The question is which of 17 crystals of space group P-6m2 has a density of 5.0 g/cm³. A tolerance of 0.4 g/cm³ is allowed. Each candidate is calculated one at a time with PBEsol in VASP.

The following table shows the mean atomic mass for each candidate. These values are known in advance.

```
candidate     mean atomic mass (u)
Li2TaNbP2Cl2                  52.6
Mg2MoP2F                      37.6
Pt4GePb                      176.7
CsZnSb                       106.7
ScNbI2N2                      69.9
Mn4Te3Se                      85.2
Mg2CrMoN4                     31.6
SnSiO4                        35.1
CaHgGeSb2                    111.4
Pd4GeSn                      102.8
Ta6AlGeC4                    102.8
InAuSn2                      137.3
Cu6AgPt                       85.5
NiPtRh6                      108.9
Ba6AgBiN2                    116.9
Li6CS                         10.7
Mn3Fe3Pb2                     93.3
```

Earlier results for crystals of space group P-6m2 show a pattern. Those with a higher mean atomic mass mostly have a higher density. This guides the choice.

We start with Mn3Fe3Pb2. The result is 11.0 g/cm³. The value is too high. We choose SnSiO4, whose mean atomic mass is lower, at 35.1 u. It returns 2.6 g/cm³. A straight line through the last two results puts the target at a mean atomic mass of about 51.7 u. Among those left, Li2TaNbP2Cl2 comes nearest, at 52.6 u. It gives 5.1 g/cm³. This crystal is the one we were looking for. The search ends.